Data for crystals that contain indium: locating a given band gap

Among 13 crystals that contain indium, one with a band gap of 1.69 eV is wanted, to within 0.07 eV. The band gap is obtained for each candidate in turn with B1WC, using VASP. The geometries were taken from an earlier relaxation with r2SCAN. The search is guided by the mean atomic mass, known for all candidates and given below.

| candidate | mean atomic mass (u) |
|---|---|
| AlGa4In3As8 (Pm) | 78.1 |
| InGaZnO4 (R3m) | 44.8 |
| Al2InAsP2 (Cm) | 50.9 |
| GaIn3N4 (P3m1) | 58.8 |
| Al2InBiP2 (Cm) | 73.3 |
| AlGa4In3N8 (Pm) | 47.6 |
| YSc3InN5 (R3m) | 40.9 |
| In4GeP2Te (I-42m) | 90.2 |
| In2BiSb (P-4m2) | 140.1 |
| Ga2InP3 (Imm2) | 57.9 |
| Sc3AlInN5 (R3m) | 34.7 |
| AlGa4In3P8 (Pm) | 56.1 |
| In6SbAsP4 (C222) | 84.1 |

Previous work on crystals that contain indium shows that a higher mean atomic mass usually goes with a smaller band gap. Within crystals that contain indium, this serves as a guide when choosing which candidate to calculate.

First, In6SbAsP4 is calculated, giving a band gap of 0.74 eV. The result is below the target, which points to a crystal with a lower mean atomic mass. Al2InAsP2, whose mean atomic mass is 50.9 u, gives 2.27 eV. A linear estimate from the last two results places the target at a mean atomic mass of about 63.5 u. The nearest remaining candidate is GaIn3N4, at 58.8 u, which yields 0.88 eV. Joining the last two results by a straight line gives a mean atomic mass of about 54.2 u for the target. AlGa4In3P8, with 56.1 u, is the closest of those remaining and gives 1.70 eV. This crystal matches the target within the tolerance and is the one sought.